Setting the strain along [001] under uniaxial stress to reach a wanted c-axis product of resistivity and mean free path for YC2 (I4/mmm)

In this exercise we ask at which strain along [001] under uniaxial stress the c-axis product of resistivity and mean free path of YC2 (I4/mmm) reaches 8.00 ×10⁻¹⁶ Ω m², within 0.01 ×10⁻¹⁶ Ω m². We answer it with PBEsol calculations in VASP. The available settings are limited to -3, -2, -1 and 0 %.

At 0 %, the first calculation gives 8.14 ×10⁻¹⁶ Ω m². We began at one end of the range and got a value above the target. The search can only continue in one direction now. Trying -1 % gives 8.03 ×10⁻¹⁶ Ω m². The last step went the right way but not far enough, so we go further to -2 %. This gives 8.00 ×10⁻¹⁶ Ω m². We are within the tolerance now, and the search stops.